Goal: among 9 crystals of space group R3c that contain oxygen, one with a shortest interatomic distance of 1.941 Å, within 0.006 Å. Candidates run one by one with PBEsol in the unnamed code.

Each candidate with its known mean atomic mass:

```
candidate  mean atomic mass (u)
LiOsO3                       49
NiPbO3                       63
ZnSnO3                       46
AlBiO3                       57
LiNbO3                       30
LiTaO3                       47
SnTeO3                       59
ZnPbO3                       64
PbZrO3                       69
```

In earlier results for crystals of space group R3c that contain oxygen, the shortest interatomic distance is mostly larger when the mean atomic mass is higher. This is used to pick candidates.

1. Run 1 is AlBiO3, with shortest interatomic distance at 1.881 Å.
2. The result is too low, so PbZrO3 follows, its mean atomic mass higher at 69 u. Result 2.042 Å.
3. To bring the result down, SnTeO3 was tried, having a lower mean atomic mass of 59 u. It gives 1.945 Å.

This crystal meets the target of 1.941 Å within tolerance. Search ends.